### Search over biaxial strain in the (001) plane for a chosen volume per atom of MnNiSb (half-Heusler)

For MnNiSb (half-Heusler), the biaxial strain in the (001) plane is varied until the volume per atom reaches 16.67 Å³ within 0.02 Å³. Each run is a PBEsol calculation in VASP 6.6.1. The data set covers 0, +0.75, +1.5 and +2.25 % and no intermediate settings.

The search opens with a run at 0 %, which gives 16.42 Å³. The value so far is too low. Since stretching a crystal usually gives it more volume, the next run uses +0.75 %, which gives 16.55 Å³. A linear estimate from the previous two runs gives about +1.44 %. Next comes +1.5 %, the nearest available setting, with 16.68 Å³. This is within the tolerance, so the search ends here.